Searching among crystals of space group P6_3/mmc for a given effective hole mass

This search runs through 14 crystals of space group P6_3/mmc to find an effective hole mass of 1.14 mₑ, allowing 0.05 mₑ. Calculations with r2SCAN in the unnamed plane-wave code are done for one crystal at a time. For each candidate, the minimum direct gap is already available from previous calculations.

\begin{tabular}{lr}
\hline
candidate & minimum direct gap (eV) \\
\hline
AlInCd2O5 & 0.968 \\
GaInS3 & 0.339 \\
YAlO3 & 4.705 \\
LiTaO2 & 2.133 \\
LiYO2 & 3.900 \\
AlBiO3 & 2.016 \\
LiNbO2 & 1.844 \\
CsCaBr3 & 4.814 \\
LiCuS & 1.309 \\
LiScO2 & 4.344 \\
LiAlS2 & 2.845 \\
MgWN2 & 1.879 \\
Hf2SN2 & 2.337 \\
ScGaO3 & 3.694 \\
\hline
\end{tabular}

Earlier results for crystals of space group P6_3/mmc show that those with a larger minimum direct gap mostly have a larger effective hole mass. This guides the choice.

1. Starting with CsCaBr3, the result is 1.59 mₑ.
2. This is too high, so a crystal with a smaller minimum direct gap is next: LiYO2, with 3.900 eV. It gives 1.39 mₑ.
3. A linear estimate places the target at a minimum direct gap of about 2.758 eV. Among those not yet calculated, LiAlS2 comes closest with 2.845 eV. It yields 0.84 mₑ.
4. Joining the last two results by a straight line gives a minimum direct gap of about 3.420 eV for the target. ScGaO3, whose minimum direct gap is 3.694 eV, is the nearest remaining choice and gives 1.12 mₑ.

This crystal is the one sought, and the search ends.